### Which share of Co replaced by Ir gives the wanted density for GaCo (CsCl type)

For GaCo (CsCl type), I need the share of Co replaced by Ir that brings the density to 11.109 g/cm³, within 0.300 g/cm³. The runs use PBEsol in VASP. Runs are possible at 0, 25, 50, 75 and 100 % only.

Starting point 50 %. Result: 12.654 g/cm³. Too high. One run does not show which way to go, so I try 25 %. It gives 11.035 g/cm³.

That meets the target of 11.109 g/cm³, and I end the search. By interpolation, I estimate 11.109 g/cm³ at about 26.1 %.